The aim here is to find the biaxial strain in the (100) plane that gives Pb3TeSe2 (C2/c) a band gap of 0.324 eV, within 0.020 eV. All runs use PBEsol, in SIESTA 5.4.2. The crystal structures had been relaxed with PBE before these calculations. The available runs are limited to -2.4, -1.6, -0.8 and 0 %.

The first run, at 0 %, gives 0.528 eV.

Too high a result at the end of the range leaves only one direction open. The first run gave such a result. The next run therefore uses -1.6 %. It yields 0.310 eV.

This is within the tolerance. The search ends here.